The aim is to find the shear strain between [0001] and [1-100] at which the lattice thermal conductivity at 300 K of ZnTe (wurtzite) reaches 17.08 W/(m K), to within 0.04 W/(m K). This is determined from calculations with PBEsol in VASP. Runs can be carried out at 0, +1.12, +2.25 and +3.38 %, and nowhere in between.

A first run at 0 % yields 17.59 W/(m K). A value above the target from the first run, taken at an end of the range, leaves only one direction open. Next in that direction is +2.25 %, with a result of 17.08 W/(m K). That is close enough to the target of 17.08 W/(m K), and the search stops after two runs.